Question: at which biaxial strain in the (11-20) plane does the volume per atom of GaInAsN (R3m) reach 18.303 Å³, within 0.020 Å³? Calculations with LDA in CP2K 2026.2 answer it. Only the following settings are available: -2, -1, 0, +1 and +2 %.

At 0 %, the first run gives 18.397 Å³. Because stretching a crystal usually gives it more volume and the current value is too high, the next setting to try is -2 %. This yields 18.171 Å³. From the last two runs, a straight line puts the target at about -0.8 %. At -1 % the value is 18.310 Å³. The tolerance is met. The search stops here.